This example searches among 16 crystals of three elements. The goal is a density of 4.65 g/cm³, within 0.30 g/cm³. Each run calculates one candidate with PBE+D3(BJ) in the unnamed code. The table lists the known mean atomic mass of each candidate.

\begin{tabular}{lrr}
\hline
candidate & structure & mean atomic mass (u) \\
\hline
SnAs2Se2 & P-3m1 & 85.30 \\
WSO & R3m & 77.30 \\
HCO2 & Pbca & 11.25 \\
HCCl3 & Pnma & 23.87 \\
Ca2PtS2 & P-3m1 & 67.87 \\
GeSb4Te7 & P-3m1 & 121.07 \\
Li2SnF3 & P3m1 & 31.60 \\
KBF3 & P3m1 & 21.38 \\
LiNbO3 & R3c & 29.57 \\
HfHS2 & P-3m1 & 60.90 \\
BaZrO3 & cubic perovskite & 55.31 \\
BaTiO3 & Amm2 & 46.64 \\
Sn5Se6S4 & P1 & 79.71 \\
CaIrN2 & R-3m & 65.08 \\
Ga4SeS3 & Pmn2\_1 & 56.76 \\
PbTiO3 & cubic perovskite & 60.61 \\
\hline
\end{tabular}

Among crystals of three elements, a higher mean atomic mass mostly goes with a higher density. This is known from earlier results, and it guides our choice. First we calculate SnAs2Se2. This gives 4.98 g/cm³. We are too high. A crystal with a lower mean atomic mass should help. Sn5Se6S4 has 79.71 u and gives 5.42 g/cm³. For Sn5Se6S4 the value moved the wrong way. The rule of thumb fails here. The mean atomic mass alone does not decide the result. We continue. We are too high. A crystal with a lower mean atomic mass should help. Ca2PtS2 has 67.87 u and gives 5.22 g/cm³. Fit a straight line to the last two results. The target then lies at a mean atomic mass of roughly 34.13 u. So we take Li2SnF3, whose mean atomic mass is 31.60 u. It gives 4.48 g/cm³. So this is the crystal we wanted. The search took four runs.